Which of 8 films that contain antimony has an ionisation energy of 4.58 eV, within 0.02 eV? We calculated the ionisation energy for one candidate at a time with r2SCAN in VASP.

Earlier calculations give the mean nearest-neighbour distance of each candidate:

```
candidate         crystal structure    film  mean nearest-neighbour distance (Å)
GaIn2SbAs2(010)                Imm2  19.3 Å                                2.557
Ga3Sb2P(100)                   Imm2   8.3 Å                                2.444
CdSb2(100)                   Pna2_1  11.3 Å                                2.806
Al5SbAs3P(11-20)                R3m   4.0 Å                                2.385
AlGa2Sb3(11-20)                P3m1   8.8 Å                                2.649
AlIn2Sb3(100)                 I-4m2   9.2 Å                                2.751
GaIn2Sb3(010)                  Imm2  13.5 Å                                2.730
AlGaSbAs(11-20)                 R3m   8.3 Å                                2.491
```

Among earlier results for films that contain antimony, those with a larger mean nearest-neighbour distance mostly have a lower ionisation energy, which guides the choice here. The first candidate is AlGa2Sb3(11-20), with an ionisation energy of 4.86 eV. Too high. A larger mean nearest-neighbour distance should help, so GaIn2Sb3(010) (2.730 Å) comes next, giving 4.63 eV. The last two results, taken on a straight line, point to a mean nearest-neighbour distance near 2.748 Å. Next is AlIn2Sb3(100), closest at 2.751 Å. It gives 4.86 eV. The rule of thumb fails for AlIn2Sb3(100), whose result moved away from the target. Clearly the mean nearest-neighbour distance is not the whole story, and the search continues. Since the value is too high, the next candidate has a larger mean nearest-neighbour distance. That is CdSb2(100), with 2.806 Å. Its result is 4.58 eV. So this is the one, and the search is complete after four runs.